**Target band gap in crystals that contain aluminium**

Which of 11 crystals that contain aluminium has a band gap within 0.100 eV of 1.048 eV? Candidates are calculated one by one with rSCAN in VASP 6.6.1. Before the present calculations, each structure was relaxed with PBE. The candidates and their known mean atomic mass are as follows.

```
candidate   structure  mean atomic mass (u)
AlP          wurtzite                  29.0
Al3Ag        P6_3/mmc                  47.2
AlGaAsN           R3m                  46.4
Nb3Mn3Al2         R3m                  62.2
CeAlNi4          Cmmm                  67.0
TiAlCo2        P4/mmm                  48.2
Al3PN2         Cmc2_1                  23.3
GaAlAs2          P3m1                  61.6
AlFeBi2O6          R3                  59.7
Al3GaB2N6          Cm                  21.4
Al6Sb2As3P       P3m1                  55.1
```

The candidates are crystals that contain aluminium. For such crystals that contain aluminium, earlier results link a higher mean atomic mass with a smaller band gap in most cases. The choice relies on this link.

The first calculation, for AlFeBi2O6, yields a band gap of 1.734 eV. Since the value is above the target, a crystal with a higher mean atomic mass is chosen next. This is CeAlNi4 (67.0 u), which gives 0.000 eV. Joining the two most recent results by a straight line indicates a mean atomic mass of about 62.6 u. Among those left, Nb3Mn3Al2 (62.2 u) lies nearest and gives 0.000 eV. Below target. Next is GaAlAs2, chosen for its lower mean atomic mass (61.6 u), with the result 1.078 eV. This crystal is the one that was looked for, and the search ends here.